Which of 12 crystals that contain antimony has a band gap of 3.3 eV, within 0.2 eV, is settled here by calculating the candidates one after another with GLLB-SC in GPAW 26.7.0. Prior to the calculations reported here, each structure was relaxed with PBEsol.

Already known for all candidates, the mean atomic mass is collected in the table below.

| candidate | structure | mean atomic mass (u) |
|---|---|---|
| BSb | zinc blende | 66.3 |
| CoSbO4 | Imma | 40.8 |
| B4Sb3P | P-43m | 54.9 |
| KSbF6 | Fm-3m | 34.4 |
| KSbO3 | R-3 | 41.8 |
| BiSbTe3 | C2 | 142.7 |
| Ga3SbAs2 | C2 | 80.1 |
| Mg3SbP | P3m1 | 45.1 |
| LiMgSb | half-Heusler | 51.0 |
| AlB2Sb3 | I-4m2 | 69.0 |
| TaNbSb2O10 | Pm | 48.4 |
| Ga3SbAs2 | Imm2 | 80.1 |

For crystals that contain antimony, earlier results indicate that a higher mean atomic mass usually comes with a smaller band gap. The search uses this as a guide.

A first calculation for Ga3SbAs2 (Imm2) yields 0.4 eV. With the value too low, TaNbSb2O10 follows, having a lower mean atomic mass of 48.4 u. It gives 3.4 eV. This crystal is therefore the one that was sought.